# Tuning the transverse strain of AlGa2N3 (Immm) by strain along [001] under uniaxial stress

This search concerned the strain along [001] under uniaxial stress needed for AlGa2N3 (Immm) to reach a transverse strain of 0.115 %, within 0.020 %. The transverse strain was calculated with r2SCAN, using VASP. Runs could be performed only at -1, -0.5, +0.5 and +1 %.

Starting at +1 %, the first result was -0.194 %. The result up to this point had been too low. As a crystal that is stretched in one direction usually shrinks across it, +0.5 % lay on the side that should correct this, and it gave -0.097 %. A linear estimate from the last two runs put the target at about -0.59 %, so the next run was made at the nearest available setting, -0.5 %. It gave 0.101 %. That value was close enough to 0.115 %, and no further runs were made. In total the search took three runs.